Here the strain along [001] under uniaxial stress is varied until the mean nearest-neighbour distance of Ti4CN3 (P4/mmm) lies within 0.0010 Å of 2.0722 Å. Every run uses GFN1-xTB and the program tblite 0.8.0. We are restricted to the settings -2, -1, 0, +1 and +2 %, since runs are possible at these and at no others.

The opening run is made at 0 %, and it returns 2.0639 Å. It is known that stretching a crystal usually moves its atoms apart. With the present result too low, that points us towards +2 %, and the calculation there gives 2.0720 Å. We are within the tolerance, so the search is complete.